The question was which of 8 crystals of space group I4/mcm had a volume per atom of 33.76 Å³, within 0.60 Å³. We calculated the volume per atom one candidate at a time, with PET-OMat-S in UPET 0.3.1.

The mean atomic mass was already known for every candidate. It is listed below.

| candidate | mean atomic mass (u) |
|---|---|
| InTe | 121.21 |
| Zr2Ni | 80.38 |
| La3In4Cl | 113.93 |
| Co2Cu | 60.47 |
| Sc2Co | 49.62 |
| TlAgI2 | 141.51 |
| InSe | 96.90 |
| Zr2Cu | 82.00 |

The choice followed earlier results for crystals of space group I4/mcm. In these, the volume per atom was mostly larger where the mean atomic mass was higher.

Zr2Ni was calculated first. The volume per atom was 18.45 Å³. Below the target. A crystal with a higher mean atomic mass was needed. We took TlAgI2 (141.51 u), which gave 35.63 Å³. The result was above the target. We chose InTe, whose mean atomic mass was lower at 121.21 u. It gave 33.79 Å³. This was the crystal we were looking for. The search stopped.